Among 13 crystals of space group Cm, we search for a longitudinal speed of sound of 3.842 km/s, with a tolerance of 0.100 km/s. The longitudinal speed of sound is calculated for one candidate after another, with PET-OMat-S in UPET 0.3.1. For each candidate, the mean nearest-neighbour distance is already known from earlier calculations. The table shows these values.

```
candidate      mean nearest-neighbour distance (Å)
Hf5P2CN2                                    2.2961
Zn4Be2Te2Se3S                               2.3745
MgZnCd2Se4                                  2.5662
Zn2Cd3Te2Se2S                               2.5699
FeCo3Ni                                     2.4762
Ni7IrSi8                                    2.3050
AlGa5N6                                     1.9447
Cd6SeS5                                     2.5786
Al2In4Sb3As3                                2.6614
Zn4Be2TeSe3S2                               2.3058
Si10GePb                                    2.3955
AlGa2SbAs2                                  2.5185
GeSn3C2                                     2.2963
```

Earlier results for crystals of space group Cm show a trend. Those with a larger mean nearest-neighbour distance mostly have a lower longitudinal speed of sound. I used this to choose the next candidate.

Our first candidate is Si10GePb, with a calculated longitudinal speed of sound of 6.293 km/s. Since the result is too high, we look for a larger mean nearest-neighbour distance. Al2In4Sb3As3 has 2.6614 Å. Its result is 3.887 km/s. This is within the tolerance. So this crystal is the one, found after two runs.